Which of 12 films that contain antimony has an ionisation energy of 4.724 eV, within 0.010 eV? The ionisation energy is calculated with PW91 in VASP, one candidate at a time. The crystal structures were relaxed beforehand with PBEsol. Known values of the band gap, from earlier calculations:

```
candidate           crystal structure    film  band gap (eV)
Al2Ga3InSb6(10-10)               P31m  19.7 Å           0.61
TaGe2Sb(11-20)                    R3m   3.7 Å           0.51
Al6SbAs3P2(10-10)                P31m   6.0 Å           0.88
In3SbP2(100)                    I-4m2   8.6 Å           0.72
In3SbAsP(010)                    Imm2   4.4 Å           1.00
Ga5Sb2As2P(11-20)                 R3m   8.2 Å           0.79
Ga3SbAs2(010)                    Imm2  12.3 Å           0.58
Ge2Sb2Te5(010)                     Cm  12.0 Å           0.42
GaInSbAs(11-20)                   R3m   8.6 Å           0.79
AlGa4Sb5(11-20)                   R3m   8.7 Å           0.59
Ba2AgSb(110)                  Heusler  11.6 Å           0.15
GaInSb2(11-20)                   P3m1   8.9 Å           0.93
```

For films that contain antimony, earlier results link a larger band gap to a higher ionisation energy in most cases, which helps pick the next candidate.

1. The search starts with GaInSb2(11-20), which gives 4.790 eV.
2. The result exceeds the target, so a crystal with a smaller band gap follows. Al6SbAs3P2(10-10), with 0.88 eV, gives 5.398 eV.
3. Al6SbAs3P2(10-10) goes against the rule of thumb: its result lies further from the target. The band gap alone does not decide. The search goes on. Since the value is too high, Al2Ga3InSb6(10-10) is tried next for its smaller band gap of 0.61 eV. It gives 4.610 eV.
4. Too low. Next comes In3SbP2(100), with a larger band gap of 0.72 eV. Result: 4.722 eV.

That matches 4.724 eV within the tolerance. The search stops after four runs.